We look among 13 crystals that contain phosphorus for one whose mean nearest-neighbour distance is 2.400 Å, to within 0.009 Å. Each candidate is calculated separately with PBE in CP2K. The table lists the known mean atomic mass of each candidate.

```
candidate    structure  mean atomic mass (u)
AlB3P2N2           R3m                    19
AlGa2As2P        I-4m2                    58
CsRbTi4P2C2       I4mm                    50
Al3Ga4P7           R3m                    41
Ga2InSb2P         Imm2                    88
K3PSe2S2          Fmm2                    46
TaGaP            P-62m                    94
NbP             I4_1md                    62
NbAsP               Cm                    66
In5As4P            R3m                    90
Ga5Sb2As2P        Imm2                    77
AlGaIn2P4         Fmm2                    56
Ga3Sb2P          I-4m2                    81
```

For crystals that contain phosphorus, earlier results point one way: a higher mean atomic mass mostly comes with a larger mean nearest-neighbour distance. The choice of candidate follows this. Starting with NbP, we get a mean nearest-neighbour distance of 2.550 Å. Too high, so we go to a lower mean atomic mass: CsRbTi4P2C2 (50 u), which gives 2.394 Å. That matches the target of 2.400 Å, so this crystal is the one, found after two runs.